We search for the share of Cd replaced by Hg at which the lattice parameter a of Cd4TeSeS2 (Amm2) reaches 4.309 Å within 0.001 Å, computing each run with PBEsol in VASP 6.6.1. Runs are possible only at 0, 25, 50, 75 and 100 %, and the search therefore stays within this set.

The first run, at 75 %, gives 4.313 Å. This is too high, and one run does not show which way to go, so we make a second run at 25 %. It gives 4.297 Å. The runs at 25 % and 75 % enclose the target. We place the next run at 50 % and get 4.309 Å. The value falls within the tolerance. We stop the search.